Tuning the density of Ni2Mo (Immm) by biaxial strain in the (001) plane

Aim: find the biaxial strain in the (001) plane at which Ni2Mo (Immm) has a density of 10.059 g/cm³ (tolerance 0.020 g/cm³). Method: PBEsol, run in VASP. The available settings are -1, 0, +1 and +2 %. No runs are possible between or beyond them.

Run 1, at +1 %, gives 9.812 g/cm³. As the value is too low and stretching a crystal usually lowers its density, the search moves to −1 %. This gives 10.060 g/cm³. Inside the tolerance, so search finished. Total: two runs. Interpolated between runs: 10.059 g/cm³ exactly at roughly −0.99 %.